Sought here is a crystal among 10 films with (100) faces with an ionisation energy of 5.5 eV, within 0.1 eV. Values come from r2SCAN in the unnamed code, one candidate at a time. Earlier calculations give the band gap of each candidate:

| candidate | crystal structure | film | band gap (eV) |
|---|---|---|---|
| Li2GeO3(100) | Cmc2_1 | 9.7 Å | 4.52 |
| Ba2ZrO4(100) | I4/mmm | 4.2 Å | 3.27 |
| AlAgHg2S4(100) | I-42m | 5.8 Å | 2.38 |
| Zn5TeSe2S2(100) | Imm2 | 8.0 Å | 1.99 |
| Al2In2S5O(100) | C2 | 9.1 Å | 1.34 |
| Bi2SO2(100) | Pnnm | 5.7 Å | 1.50 |
| HfO2(100) | P4_2/nmc | 10.8 Å | 4.37 |
| Ag2S(100) | P4_32_12 | 4.5 Å | 0.80 |
| BeAg2SnS4(100) | I-4 | 11.3 Å | 1.72 |
| InAgSe2(100) | P4/nmm | 7.8 Å | 0.19 |

For films with (100) faces, a larger band gap has mostly gone with a higher ionisation energy in earlier results. The choice is guided by that.

For Li2GeO3(100), the first candidate, the ionisation energy is 6.5 eV.

That is too high, so a crystal with a smaller band gap is next: AlAgHg2S4(100), whose band gap is 2.38 eV. It gives 6.6 eV.

This time the rule fails: AlAgHg2S4(100) moves away from the target, so more than band gap is at play. The search proceeds. With the value too high, InAgSe2(100) is tried next for its smaller band gap of 0.19 eV. Result: 5.2 eV.

From the last two results, a straight line points to a band gap near 0.66 eV. Running Ag2S(100), at 0.80 eV, gives 5.1 eV.

The result for Ag2S(100) moved away from the target, against the rule of thumb, so band gap is not all that counts. The search goes on. Since the result falls short of the target, Bi2SO2(100) follows, with a larger band gap of 1.50 eV, and yields 5.4 eV.

With a result matching 5.5 eV, this crystal is the one looked for. It took five runs.